The target is a lattice parameter c of 6.9261 Å for CaCd2P2 (P-3m1), within 0.0080 Å. The setting to vary is the share of P replaced by S. Each run uses r2SCAN in VASP 6.6.1. Only the following settings can be computed: 0, 8.33, 16.67 and 25 %.

The first run is at 25 %. It gives 6.8771 Å. An extreme setting was tried first. The value there is too low. Only one direction is left open. Setting 16.67 % is run next. It yields 6.9234 Å. This matches the target of 6.9261 Å within the tolerance. The search ends after two runs.